MACE-MPA-0 calculations in MACE, one candidate at a time, seek a maximum zone-centre phonon frequency without LO shift of 317.19 cm⁻¹ (within 20.00 cm⁻¹) among 14 crystals that contain ruthenium.

Earlier calculations provide the bulk modulus of every candidate, listed below.

```
candidate,structure,bulk modulus (GPa)
NbRuO4,P2_1/c,206.7
Sc3AuRu2,P4/mmm,119.2
CoNi2RuSi4,Pm,168.6
CoAgPtRu,Pmmm,191.7
SrRuO3,cubic perovskite,170.5
NbCoRu2,P4/mmm,252.9
Ta3Co5Rh2Ru2,Pmm2,260.9
Nb2PtRu,P4/mmm,196.7
AlNiRu,Cmcm,178.0
TaRuW,Amm2,266.1
Co3Ru2W,P3m1,243.8
Ni2Ru5Si2Ge2,P3m1,221.0
NiRu2,P4/nmm,272.6
CoRu,C2/m,254.5
```

The choice is guided by earlier results for crystals that contain ruthenium: where the bulk modulus is higher, the maximum zone-centre phonon frequency without LO shift is mostly lower.

The search starts with CoRu, whose maximum zone-centre phonon frequency without LO shift comes out as 222.18 cm⁻¹.

To bring the value up, Ni2Ru5Si2Ge2 with a lower bulk modulus (221.0 GPa) is calculated next: 319.85 cm⁻¹.

The value falls inside the tolerance, so the search stops with this crystal.